# A prescribed in-plane stress for HfSi4GeN8 (Pm) and the biaxial strain in the (001) plane required to reach it

For HfSi4GeN8 (Pm), the biaxial strain in the (001) plane is sought at which the in-plane stress amounts to −3.974 GPa, with a tolerance of 0.700 GPa. Calculations with SevenNet-l3i5 in SevenNet 0.13.0 serve to find it. The settings open to calculation are restricted to -2.4, -1.2, +1.2 and +2.4 %.

A first calculation is made at +2.4 %, giving 7.081 GPa.

Because the current result is too high and more stretching needs more tensile stress, the search proceeds to −1.2 %. The value found there is −3.758 GPa.

This is within the tolerance, and the search ends.